At which pressure does the minimum direct gap of Cs2SnCl6 (Fm-3m) come to 2.431 eV, within 0.020 eV? Calculations with PBEsol, run in VASP, are used to settle this. The available settings are 0, 1.5, 3, 4.5 and 6 GPa, and runs at any other setting are not possible.

At 0 GPa, the starting point, the result is 2.608 eV. With the starting setting at the edge of what is available and its result above the target, the search can only proceed in one direction. It moves to 1.5 GPa, where the calculation returns 2.422 eV. This meets the target within the allowed tolerance, and the search ends with two runs in total. If the results are interpolated, exactly 2.431 eV corresponds to a setting of about 1.43 GPa.